The question is at which share of In replaced by Sc the volume per atom of InN (zinc blende) reaches 14.981 Å³, within 0.060 Å³. We answer it with r2SCAN calculations in the unnamed code. Only the settings 0, 25, 50, 75 and 100 % can be used here, so any value in between has to be judged from these runs.

At 75 %, the result is 14.703 Å³. Since the value is too low and one run says nothing about direction, we add a run at 50 %, which yields 14.993 Å³. The target is met at 50 %, with 14.993 Å³.